For SrCu2O2 (I4_1/amd), the aim is to locate the biaxial strain in the (110) plane at which the minimum direct gap equals 1.556 eV within 0.007 eV. The runs below were done with PBEsol in Quantum ESPRESSO. Calculations for this entry are available only at 0, +0.5, +1 and +1.5 %.

The search begins at 0 %, where the result is 1.703 eV. Too high at the extreme setting, so the next run moves inward. At +0.5 % the result is 1.653 eV.

A straight line through the last two runs reaches the target at about +1.47 %. The nearest available setting is +1.5 %, which gives 1.557 eV. This result lies within the tolerance, and the search ends.